The mean nearest-neighbour distance of Al3InO6 (Cm) and the biaxial strain in the (100) plane needed to hit the target

I wanted to find the biaxial strain in the (100) plane at which Al3InO6 (Cm) has a mean nearest-neighbour distance of 1.827 Å (tolerance 0.001 Å), so I ran UPET 0.3.1 with PET-OMat-S at several settings. Runs are possible only at -2.25, -1.5, -0.75 and 0 %.

My first run, at 0 %, gave 1.833 Å. The last result was too high, and since stretching a crystal usually moves its atoms apart, -1.5 % was the sensible next setting. That run gave 1.822 Å. The last two runs, joined by a straight line, point to about -0.82 %. I went with -0.75 %, the closest I could do, which gave 1.827 Å. Close enough to the target, so I stopped here.